The goal is the share of Na replaced by K that brings the mean nearest-neighbour distance of Na6MnCl8 (Fm-3m) to 2.73 Å, with a tolerance of 0.01 Å. The runs use PBEsol in the unnamed code. The search is limited to the settings 0, 33.3, 66.7, 83.3 and 100 %.

Starting at 83.3 %, the calculation gives 2.79 Å. This is too high, and one run does not show which way to move, so the second run goes to 66.7 %. It gives 2.78 Å.

We keep the direction and extend the step to 33.3 %. The result is 2.73 Å. With the result inside the tolerance around the target of 2.73 Å, the search finishes after three runs.